Picking one of the crystals that contain antimony by its mean nearest-neighbour distance

We search 10 crystals that contain antimony for one with a mean nearest-neighbour distance of 2.87 Å, give or take 0.03 Å, running PBEsol in VASP 6.6.1 for one candidate at a time. For guidance we list the known mean atomic mass of each candidate:

| candidate | mean atomic mass (u) |
|---|---|
| Zr4Sb4C (I4/mmm) | 96.0 |
| Al2B4Sb2AsP3 (Cm) | 42.4 |
| Al7GaSb4As4 (Cm) | 65.3 |
| Ga5SbAs4 (Imm2) | 77.0 |
| GaGeSbTe4 (I-4m2) | 110.6 |
| Li2Sb2Te3O3 (R3) | 68.8 |
| KNa2SbS4 (I-42m) | 41.9 |
| Al4Sb3As (P-43m) | 68.5 |
| Lu3Sb2S (P-3m1) | 133.4 |
| VSbO5 (Pm) | 36.1 |

For crystals that contain antimony, earlier results link a higher mean atomic mass to a larger mean nearest-neighbour distance in most cases. That guides which candidate comes next.

1. First candidate: Li2Sb2Te3O3. Its mean nearest-neighbour distance comes out at 2.35 Å.
2. The result lies below the target. Next is GaGeSbTe4, whose mean atomic mass is higher (110.6 u), and it yields 2.89 Å.

The result meets the target of 2.87 Å, so this crystal is the answer.